Among 14 crystals that contain germanium, a crystal with a minimum direct gap within 0.10 eV of 0.76 eV is sought. Each candidate is calculated in turn with rev-vdW-DF2, using VASP 6.6.1. Earlier calculations give the mean nearest-neighbour distance for every candidate, as shown in the following table.

| candidate | structure | mean nearest-neighbour distance (Å) |
|---|---|---|
| Ge2Bi2Te4S | R3m | 2.9259 |
| Ge3SO6 | Cmcm | 1.7666 |
| GeBi2Se4 | R3m | 2.8418 |
| ZnCu2GeS4 | I-42m | 2.2957 |
| GeSnS4 | P-3m1 | 2.5154 |
| CdGeO2 | P4mm | 2.1182 |
| MgGe2SnO4 | I4mm | 2.0583 |
| GeBiSbTe4 | R3m | 3.0063 |
| GeSe2 | I-42d | 2.4002 |
| GeS | R3m | 2.5590 |
| GeSnSe2 | Pm | 2.6650 |
| Ge6Sn2Se5S3 | Pm | 2.5488 |
| GeSiO3 | R-3 | 1.8269 |
| SiGeO4 | P-4m2 | 1.7225 |

Among crystals that contain germanium, a larger mean nearest-neighbour distance has mostly gone with a smaller minimum direct gap in earlier results, and the search uses this as a guide. The search begins with GeBi2Se4. Its minimum direct gap is 0.35 eV. The value is too low, so we turn to GeSnSe2, whose mean nearest-neighbour distance is smaller at 2.6650 Å. Its result is 0.61 eV. A linear estimate from the last two results places the target near a mean nearest-neighbour distance of 2.5630 Å. The closest remaining candidate is GeS, at 2.5590 Å, with 0.45 eV. The result for GeS moved away from the target, against the rule of thumb, so the mean nearest-neighbour distance is not all that counts. The search continues. Being below the target, this calls for a smaller mean nearest-neighbour distance. GeSe2, at 2.4002 Å, gives 1.40 eV. Joining the last two results by a straight line gives about 2.5072 Å as the mean nearest-neighbour distance for the target. GeSnS4, with 2.5154 Å, is nearest among those left and gives 1.02 eV. A straight line through the last two results puts the target at a mean nearest-neighbour distance of about 2.5942 Å. Of the remaining candidates, Ge6Sn2Se5S3 comes nearest (2.5488 Å) and gives 0.82 eV. This crystal satisfies the tolerance and is the one looked for, and the search concludes after six runs.